Biaxial strain in the (0001) plane needed for a chosen maximum atomic spin moment in NaTiBrN (R3m)

I want the biaxial strain in the (0001) plane at which the maximum atomic spin moment of NaTiBrN (R3m) reaches 0.869 μB, within 0.006 μB. I calculate it with AM05 in SIESTA. I have no settings other than -1.5, 0, +1.5 and +3 % to work with.

I start at 0 %. It gives 0.834 μB. Too low. One run does not show which way to go, so I try +1.5 %. It gives 0.871 μB. That is within the tolerance, so I stop here.